**Biaxial strain in the (10-10) plane required for a given volume per atom of Al3InP4 (R3m)**

Calculations with PET-MAD-S 1.6+D3(BJ) in UPET determine which biaxial strain in the (10-10) plane brings the volume per atom of Al3InP4 (R3m) to 21.27 Å³, within 0.03 Å³. For this search, runs are limited to -0.75, 0, +0.75 and +1.5 %.

Starting point: 0 %, with a result of 21.46 Å³. The current value is too high. Since stretching a crystal usually gives it more volume, the next run moves to -0.75 %, which gives 21.26 Å³.

That lies within the tolerance, so no further run is needed. Total: two runs. Interpolated between the calculated points, exactly 21.27 Å³ lies at about -0.713 %.